### Which biaxial strain in the (0001) plane gives ZrB2 (P6/mmm) the minimum optical phonon frequency we want

This search looks for the biaxial strain in the (0001) plane that gives ZrB2 (P6/mmm) a minimum optical phonon frequency of 441.53 cm⁻¹, within 2.00 cm⁻¹. All runs use PET-MAD-S 1.6 in UPET. Runs can only be done at the following settings: -3.6, -2.4, -1.2 and 0 %.

The first result, at -3.6 %, is 445.55 cm⁻¹. The first run already used the setting at one end of the range, and the result came out too high. That leaves only the settings on one side, so the next run uses -1.2 %, which gives 429.03 cm⁻¹. We now know the target is somewhere between -3.6 % and -1.2 %. A run at -2.4 % gives 436.16 cm⁻¹. The search ends without a match. The target of 441.53 cm⁻¹ lies between the results for -3.6 % and -2.4 %, which are neighbouring settings, but neither result is within the tolerance. The closest is -3.6 % with 445.55 cm⁻¹. A straight line between the two results would reach the target at about -3.1 %.